**Search over pressure for a target density in Na2S (antifluorite)**

Goal: find the pressure at which Na2S (antifluorite) has a density of 2.18 g/cm³ within 0.02 g/cm³, using PBE calculations in ABINIT. Runs are possible only at 0, 2, 4 and 8 GPa.

The search begins at 0 GPa, with a result of 1.81 g/cm³. So far the result is too low. Because pressure raises the density, the search turns to 2 GPa. The run there gives 1.92 g/cm³.

From the last two results, a straight line suggests roughly 6.7 GPa. The nearest choice is 8 GPa, which gives 2.18 g/cm³. This falls within the tolerance, so the search for 2.18 g/cm³ ends with three runs.